# The density of states near the Fermi level of crystals that contain vanadium: locating a target value

Among 10 crystals that contain vanadium, one is to be found whose density of states near the Fermi level equals 0.387 states/eV per atom within a tolerance of 0.030 states/eV per atom. The candidates are calculated one after another, with r2SCAN+SOC in the unnamed code.

The volume per atom of each candidate is known from earlier calculations and is listed in the table below.

| candidate | structure | volume per atom (Å³) |
|---|---|---|
| VW | Fd-3m | 14.57 |
| VGa | Cmcm | 13.91 |
| VW2Si6 | Fmmm | 13.15 |
| Nb4VC2N3 | P-6m2 | 10.68 |
| V5Mo3 | P4/mmm | 14.03 |
| TaVC2 | R-3m | 10.07 |
| Ti2VC3 | Immm | 9.68 |
| Ta2V2CN | P3m1 | 12.17 |
| V6Mo | R-3 | 13.58 |
| V2W3C5 | P-6m2 | 9.96 |

Among crystals that contain vanadium, a larger volume per atom has mostly been found to go with a higher density of states near the Fermi level. The choice of candidates is guided accordingly. The first candidate chosen is Ti2VC3. Its density of states near the Fermi level is calculated as 0.321 states/eV per atom. A value below the target calls for a crystal with a larger volume per atom. The choice falls on TaVC2 (10.07 Å³), which yields 0.397 states/eV per atom. This crystal is therefore the one sought, and the search is ended.